**Screening crystals that contain titanium by effective hole mass**

We search 14 crystals that contain titanium for an effective hole mass of 1.641 mₑ, allowing 0.070 mₑ. One candidate at a time is calculated with r2SCAN in VASP 6.6.1.

Before the search, the minimum direct gap of each candidate is known from previous calculations, as listed below.

```
candidate   structure  minimum direct gap (eV)
TiO2             Pbcn                     3.04
HfTi3O8         P-42m                     2.96
TiC            P6_3mc                     0.66
HfTiO4           Pmmm                     2.28
CaTiN2          I-42d                     3.05
HfTi3O8            Cm                     3.00
ZrTiSn2O6         R3m                     2.50
TiMnIrGe        F-43m                     0.84
Zr3TiO8        P4/mmm                     1.92
MgTiGaIr        F-43m                     1.37
Li2TiSiO5      P4/nmm                     4.14
Ti2SnPb3O9       P4mm                     2.47
TiCdN2           P3m1                     0.94
TiAl2PbO6         R32                     1.32
```

Earlier results for crystals that contain titanium show that those with a larger minimum direct gap mostly have a larger effective hole mass. This guides the choice of the next candidate.

The calculation for MgTiGaIr, the first candidate, gives 0.675 mₑ.

The result is too low. With a larger minimum direct gap of 2.96 eV, HfTi3O8 (P-42m) is next and gives 1.571 mₑ.

The match is within the tolerance, so the search over crystals is complete.